## Finding the pressure that gives Si5Ge3 (P-43m) the wanted change in volume per atom

We seek the pressure at which Si5Ge3 (P-43m) attains a change in volume per atom of -1.93 % to within 0.10 %, determining it through PBEsol calculations in VASP. Because runs can be performed only at 0.5, 1, 1.5 and 2 GPa, the discussion that follows is confined to these settings.

At 0.5 GPa, the initial calculation yields -0.57 %. A value that is too high at the very end of the range leaves only the settings on one side to be tried, and the search accordingly moved to 1.5 GPa, where the result was -1.67 %.

Continuing in the same direction, the next run at 2 GPa returns -2.22 %. The target of -1.93 % falls between the results for 1.5 GPa and 2 GPa, two neighbouring settings, and since neither is within the tolerance, the search concluded without a match. The closest result is that of 1.5 GPa, at -1.67 %, while a straight line between the two points meets the target at about 1.74 GPa.